## Setting the maximum zone-centre phonon frequency without LO shift of ZrHf3O8 (Amm2) by biaxial strain in the (001) plane

The target is a maximum zone-centre phonon frequency without LO shift of 631.3 cm⁻¹ for ZrHf3O8 (Amm2), within 2.0 cm⁻¹. To find the biaxial strain in the (001) plane that gives it, runs with PBEsol in the unnamed plane-wave code were made. Calculations can only be run at 0, +1, +2 and +3 %.

Starting at 0 %, the calculation yields 674.3 cm⁻¹. Because the opening run already used the outermost setting and came out too high, the search could move in one direction only. The next run used +2 %, with the result 643.9 cm⁻¹. Drawing a straight line through the last two results puts the target near +2.8 %, so the next run is at +3 %. It gives 631.2 cm⁻¹. Since the result falls within the tolerance of the target, the search ends.